Goal: find, among 12 crystals of space group C2 that contain oxygen, a crystal with an effective hole mass of 2.3 mₑ, within 0.1 mₑ. We run PBEsol in VASP 6.6.1 on one candidate at a time.

Let's start from what we have: the band gap of every candidate, known from earlier calculations.

| candidate | band gap (eV) |
|---|---|
| TaNbAl2O8 | 2.772 |
| BaCa3Pd2O6 | 0.545 |
| TiSi2O6 | 4.268 |
| Li4YVO6 | 1.879 |
| ZrSi2O6 | 5.181 |
| Ge3SnO7 | 1.340 |
| LiCu4BiO4 | 0.826 |
| Y3Ta2Al3O14 | 3.534 |
| Zr2HfTiS6O2 | 0.651 |
| Sn3CO8 | 1.088 |
| Al2Ag2S3O | 1.819 |
| Cu5Au3O4 | 0.302 |

Here's a helpful pattern: among crystals of space group C2 that contain oxygen, the band gap and the effective hole mass tend to rise together. A larger band gap mostly means a larger effective hole mass.

1. Starting with Li4YVO6, the result is 1.7 mₑ.
2. Too low. Next is TaNbAl2O8, whose band gap is larger at 2.772 eV, and it gives 1.0 mₑ.
3. So TaNbAl2O8 took us further from the target, even though band gap said otherwise. Band gap is only a rough guide, and the search continues. Since the result is below the target, we pick TiSi2O6 with its larger band gap of 4.268 eV. That gives 2.7 mₑ.
4. The linear estimate from the last two results says band gap should be about 3.916 eV. We take Y3Ta2Al3O14, with 3.534 eV, the closest left, and get 2.3 mₑ.

So this is the crystal we were looking for.